From a set of 11 crystals that contain lanthanum, a crystal with a shear modulus of 17.9 GPa is sought, with a tolerance of 2.0 GPa. The shear modulus is computed for one candidate at a time using PET-OMat-S in UPET. Values of the volume per atom from earlier calculations are available for each candidate and are shown in the table below.

```
candidate    structure  volume per atom (Å³)
LaLuO3           P-6m2                 20.01
LaMgAlAu         F-43m                 23.15
LaNiPtSi2         I4mm                 17.63
LaAlFe2O6           R3                 11.45
LaFe5           P6/mmm                 15.44
LaMnBiAs        I4/mmm                 25.06
LaGa5Pt         P4/mmm                 20.30
La3LuS4          Pm-3m                 24.07
Li2La2Si2Sn     Cmc2_1                 22.87
LaIr3SiGe     P6_3/mmc                 17.55
LaAg         CsCl type                 28.19
```

Earlier results for crystals that contain lanthanum show that those with a larger volume per atom mostly have a lower shear modulus. This relation is used to guide the choice of candidates.

The search begins with LaLuO3. Its shear modulus is calculated to be 32.2 GPa. This is too high, so a crystal with a larger volume per atom is chosen next: Li2La2Si2Sn, with a volume per atom of 22.87 Å³. It gives 36.6 GPa. Against the expected trend, Li2La2Si2Sn lies further from the target than before. The volume per atom evidently does not determine the result alone, and the search proceeds. Being above the target, this result points to a crystal with a larger volume per atom. LaMnBiAs, whose volume per atom is 25.06 Å³, gives 39.0 GPa. The outcome for LaMnBiAs runs against the rule of thumb, as it moves away from the target. The volume per atom is therefore not a complete guide, and further candidates are considered. Being above the target, this result points to a crystal with a larger volume per atom. LaAg, whose volume per atom is 28.19 Å³, gives 19.1 GPa. This crystal is therefore the one sought, and the search ends after four runs.